This search fixes the biaxial strain in the (001) plane for which ScInN2 (Pmm2) reaches an effective electron mass of 0.41 mₑ, give or take 0.01 mₑ. Calculations: PBEsol, VASP. We can run the calculations only at -1.5, -0.75, 0, +0.75 and +1.5 %.

We begin with -0.75 %, which yields 0.37 mₑ. Too low so far, and the direction is unclear from a single run. We add a run at +0.75 %: 0.23 mₑ.

A straight line through the last two runs reaches the target at about -1.18 %. The nearest available setting is -1.5 %, and it gives 0.41 mₑ. This is within the tolerance, so the search stops here.